We seek, among 9 crystals of space group P3m1, a crystal whose minimum direct gap equals 0.922 eV to within 0.030 eV, calculating the minimum direct gap of each candidate in turn with Elk using LDA. Structural relaxation preceded the calculations and was performed with rev-vdW-DF2.

The mean atomic mass of every candidate is already known and is listed in the following table.

```
candidate,mean atomic mass (u)
WMoSe2S2,83.6
W2Mo2TeSe7,103.3
Mo2SeS3,61.2
WMoTeSe3,107.4
Ge2SbAsTe5,108.9
ScGe2SbSe5,78.5
Ag2PbSbI,134.3
Mo2Te3Se,108.9
W3MoTe4Se4,122.8
```

Earlier results for crystals of space group P3m1 show that those with a higher mean atomic mass mostly have a smaller minimum direct gap, and this trend guided the choice of candidates.

Calculated first, Mo2Te3Se has a minimum direct gap of 0.844 eV.

The value lies below the target, which points to a candidate whose mean atomic mass is lower. For W2Mo2TeSe7, with 103.3 u, the result is 0.898 eV.

This crystal is therefore the one that was sought, and the search ended there.